Goal: among 10 crystals that contain zirconium, find one whose formation energy is −0.84 eV/atom, allowing 0.10 eV/atom either way. We run PBEsol in Quantum ESPRESSO for one candidate at a time. Here is the volume per atom of each candidate, taken from earlier calculations.

| candidate | structure | volume per atom (Å³) |
|---|---|---|
| ZrMoP | P-62m | 15.567 |
| ZrPdSi2 | Pmc2_1 | 15.982 |
| ZrSn3C4 | P-43m | 16.045 |
| Zr3Nb3Hg2 | R32 | 19.416 |
| Ba2ZrPbO6 | P4/mmm | 15.126 |
| ZrHf2C2N | P2/m | 12.121 |
| ZrPdSn | half-Heusler | 20.905 |
| ZrSiO4 | I4_1/amd | 10.911 |
| ZrSnS4 | P-4m2 | 20.995 |
| ZrPtGe | half-Heusler | 19.176 |

In earlier results for crystals that contain zirconium, the crystals with a higher formation energy were mostly the ones with a larger volume per atom, so we use the volume per atom to guide the search.

First up is ZrPtGe, with a formation energy of −1.03 eV/atom.

Too low, so the next candidate should have a larger volume per atom. We take ZrPdSn (20.905 Å³) and get −0.84 eV/atom.

So this crystal matches within the tolerance, and the search stops here.